### A search over the pressure for a target change in volume per atom of NiCu3 (Cmmm)

The aim is to find the pressure at which the change in volume per atom of NiCu3 (Cmmm) equals -1.62 % to within 0.10 %. I use r2SCAN calculations carried out with VASP 6.6.1. The settings available to me were 1.5, 3, 4.5 and 6 GPa, and I have no results in between.

The initial run at 1.5 GPa gives a value of -0.83 %.
My first result, obtained at one limit of the settings, exceeded the target. With only one direction left to explore, I ran 4.5 GPa next and obtained -2.39 %.
Following a straight line through the last two runs, the target should lie near 3.0 GPa. The nearest available setting, 3 GPa, gives -1.62 %.
The result agrees with -1.62 % within the tolerance, which concluded the search. In total I made three runs.